Dependence of the electronic permittivity of KBr (rock salt) on share of Br replaced by H

Target: an electronic permittivity of 2.621 ± 0.010 for KBr (rock salt). Parameter varied: share of Br replaced by H. Method: PBEsol, VASP. The protocol allows calculations at 0, 25, 50, 75 and 100 % and at no intermediate or further settings.

The first run is made at 50 % and gives 2.703.

Above target, direction unknown. Second run at 75 %: 2.756.

The last two runs, joined by a straight line, place the target at about 11 %. At 0 %, the nearest setting available, the result is 2.615.

The value is within the tolerance, which ends the search after three runs.